### Setting the band gap of Al3InN4 (Pm) by biaxial strain in the (001) plane

Task: find the biaxial strain in the (001) plane at which the band gap of Al3InN4 (Pm) reaches 3.22 eV, within 0.01 eV. Calculations use HSE06@PBE in GPAW. Structures were not relaxed in these runs. They had been relaxed earlier with PBEsol. The calculations cover 0, +1, +2 and +3 %. No other settings are available.

Start at 0 %. Result: 3.33 eV.
Too high on the first run, which used an end setting. The remaining settings all lie on one side. Next: +1 %. Result: 3.28 eV.
By a straight line through the last two results, the target lies at about +2.2 %. Closest setting: +2 %. It gives 3.22 eV.
This falls within the tolerance, and the search is done.